Searching crystals that contain lead for a chosen effective hole mass

This search goes through 10 crystals that contain lead to find one with an effective hole mass of 0.7 mₑ, within 0.1 mₑ. Candidates are calculated one by one with PBEsol, using GPAW 26.7.0. Before choosing, we collect what is already known. Earlier calculations provide the band gap for each candidate:

\begin{tabular}{lr}
\hline
candidate & band gap (eV) \\
\hline
Cd2PbS3 (P-3m1) & 0.4 \\
MgPb2Se2S (Immm) & 0.5 \\
TiSnPb2O6 (R3m) & 2.5 \\
MgPbP2 (I-42d) & 0.4 \\
PbF2 (Pnma) & 4.1 \\
TlPbBr3 (R-3c) & 2.2 \\
PbS2O5 (P2\_1/c) & 3.6 \\
Sn2Pb4Sb2O13 (Imm2) & 1.2 \\
ZrHfSnPb3O9 (P3m1) & 2.9 \\
Ti2SnPbO6 (Fm-3m) & 1.2 \\
\hline
\end{tabular}

The choice is guided by earlier results for crystals that contain lead. In these, the crystals with a larger band gap mostly also have a larger effective hole mass.

The first candidate is PbS2O5. Its effective hole mass comes out as 1.5 mₑ. Too high. Following the rule of thumb, we pick TlPbBr3, with a smaller band gap of 2.2 eV. The result is 0.3 mₑ. From the last two results, a straight line points to a band gap near 2.7 eV. ZrHfSnPb3O9 is nearest among those left, with 2.9 eV, and gives 0.9 mₑ. Linear estimate from the last two results: band gap about 2.7 eV. The nearest remaining candidate, TiSnPb2O6 at 2.5 eV, gives 0.7 mₑ. This result is within the tolerance, so this is the crystal being sought.